### Finding a chosen Young's modulus among crystals of space group P2_1/c

Here we look for a crystal among 11 crystals of space group P2_1/c with a Young's modulus of 204.6 GPa, within 7.0 GPa, calculating the Young's modulus with SevenNet-l3i5 in SevenNet candidate by candidate.

From earlier calculations, the candidates have the following values of formation energy.

```
candidate  formation energy (eV/atom)
CoAgP4                        -0.1519
BaSnO2                        -1.9966
LuYAl2O6                      -3.1293
HfSe2O6                       -1.7195
YScAl2O6                      -3.0872
ZrO2                          -3.3484
NaBO2                         -2.2462
RbCOF3                        -2.0452
CdCoSb4                       -0.0694
ScTaO4                        -3.1704
CdP4                          -0.0929
```

Earlier results for crystals of space group P2_1/c show that those with a higher formation energy mostly have a lower Young's modulus, which helps guide the choice.

Starting with NaBO2, the calculation gives 47.0 GPa. To bring the value up, a crystal with a lower formation energy is needed. ZrO2, with a formation energy of -3.3484 eV/atom, gives 208.0 GPa. That is close enough to 204.6 GPa, which makes this the crystal the search was after.